For ZnF2 (rutile), find the strain along [001] under uniaxial stress at which the volume per atom comes to 12.11 Å³ within 0.01 Å³. Each run is a calculation with PBE in Quantum ESPRESSO 7.5. At settings other than -3, -1.5, 0, +1.5 and +3 %, no runs are possible.

Run one is made at 0 % and gives 12.18 Å³. Known from physics: stretching a crystal usually gives it more volume. With the current value too high, the search moves to -3 % and obtains 12.11 Å³. This is within the tolerance, so the search ends here.